# Crystals that contain vanadium: selection by formation energy

Goal: among 14 crystals that contain vanadium, find one with a formation energy of -2.45 eV/atom, within 0.10 eV/atom. Formation energy is calculated one candidate at a time with LDA in VASP 6.6.1.

For each candidate, volume per atom is already known from earlier calculations:

```
candidate  structure  volume per atom (Å³)
TaVSiC           R3m                 12.43
V2NiPtSi4         Pm                 13.59
NbV2WO8         Cmmm                 10.27
ZrVN2           R-3m                  9.92
Li2TaVN4        C2/m                  9.21
ZrVSnC          P3m1                 18.42
VMoP2           P3m1                 13.36
TiVO3            R3c                  9.57
VRe        CsCl type                 13.37
Ti3VSi8         Amm2                 13.38
VAlOs2       Heusler                 13.20
TaVSi2          Pmmm                 13.85
VMoTe2S2       P-6m2                 19.31
VSbO5           Amm2                 12.39
```

Among crystals that contain vanadium, earlier results link a larger volume per atom to a higher formation energy in most cases. The search uses this to pick the next candidate.

Starting with ZrVSnC, the formation energy comes out as 0.89 eV/atom. The result is above target, so TiVO3, with a smaller volume per atom of 9.57 Å³, is next. It gives -3.02 eV/atom. The last two points, joined by a straight line, reach the target at volume per atom ≈ 10.86 Å³. Next NbV2WO8 (10.27 Å³): -2.71 eV/atom. The result is below target, so VSbO5, with a larger volume per atom of 12.39 Å³, is next. It gives -2.03 eV/atom. After four runs, the search stops here. The trend in the results and the search rule place the wanted volume per atom between 10.27 Å³ and 12.39 Å³, and no untried crystal has a value there. The nearest was NbV2WO8's, at -2.71 eV/atom.